Among 16 cadmium-doped crystals, one with a maximum gap near the Fermi level of 3.149 eV (tolerance 0.100 eV) is sought. The maximum gap near the Fermi level is calculated candidate by candidate using r2SCAN in VASP 6.6.1.

Each candidate's change in volume per atom is already known from earlier work and is given in the table below.

```
candidate	crystal structure	defect	change in volume (%)
Li2WSnO6	R3	Cd-doped, cell of 40 atoms	3.296
InAlN2	P3m1	Cd-doped, cell of 32 atoms	-0.204
AlN	zinc blende	Cd-doped, cell of 54 atoms	1.760
AlGa2SbAs2	P3m1	Cd-doped, cell of 24 atoms	1.256
TlBiSeS	R3m	Cd-doped, cell of 28 atoms	-1.446
GaAl3N4	Cm	Cd-doped, cell of 32 atoms	2.433
LaAlO3	R-3c	Cd-doped, cell of 40 atoms	-0.571
Al3Ga2In3N8	P3m1	Cd-doped, cell of 48 atoms	1.343
SnSbPS6	R3	Cd-doped, cell of 36 atoms	-1.604
Ga5InP6	P3m1	Cd-doped, cell of 36 atoms	1.067
GaInN2	R3m	Cd-doped, cell of 28 atoms	0.117
Zn2SeS	P-4m2	Cd-doped, cell of 32 atoms	1.644
Ga2InP3	P3m1	Cd-doped, cell of 24 atoms	1.696
LiIO3	P6_3	Cd-doped, cell of 30 atoms	6.282
Ga5In3N8	P3m1	Cd-doped, cell of 48 atoms	1.510
GaTlTe2	I4/mcm	Cd-doped, cell of 32 atoms	-0.789
```

Earlier results for cadmium-doped crystals show that those with a larger change in volume per atom mostly have a larger maximum gap near the Fermi level, which guides the choice of candidate.

The first calculation, for Cd-doped Al3Ga2In3N8, gives a maximum gap near the Fermi level of 0.909 eV. Too low, so Cd-doped Li2WSnO6 is chosen next for its larger change in volume per atom of 3.296 %. Its result is 3.110 eV. The search is complete after two runs, as this is the crystal sought.